This section determines the share of Ba replaced by Sr required for BaF2 (fluorite) to reach an electronic permittivity of 2.294 within 0.009. All runs were performed in Quantum ESPRESSO 7.5 at the PBEsol level. No settings other than 0, 25, 50, 75 and 100 % are accessible in the calculations.

At 0 %, the first calculation yielded 2.422.

The first run was made at the extreme end of the available settings, and its result was too high. Only settings on one side therefore remain, and 50 % was taken next. It gave 2.358.

Joining the last two results by a straight line puts the target at roughly 100 %. At 100 %, the nearest available setting, the result was 2.275.

As the results at 50 % and 100 % fall on either side of the target, 75 % was calculated next and gave 2.319.

Between 75 % and 100 %, two adjacent settings, the target of 2.294 is crossed, but neither result is close enough to it. The nearest value is 2.275, for 100 %. By linear interpolation, the target would be reached at about 89 %.

The following table collects every run described in this section, ordered as they were made.

```
share replaced (%)  electronic relative permittivity
0                                              2.422
50                                             2.358
100                                            2.275
75                                             2.319
```